We ask at which biaxial strain in the (001) plane the maximum zone-centre phonon frequency without LO shift of SiGe (I-4m2) reaches 481.2 cm⁻¹, within 0.7 cm⁻¹, and answer with PET-OMAD-S calculations in UPET. We restrict the search to -2.4, -1.6, -0.8 and 0 %, since these are the only settings at which a run is possible.

The first run, at −1.6 %, gives 475.9 cm⁻¹.

The value lies below the target. A single run gives no direction, so we add a second run at −2.4 %, which gives 481.1 cm⁻¹. The result matches 481.2 cm⁻¹ within the tolerance, which ends the search.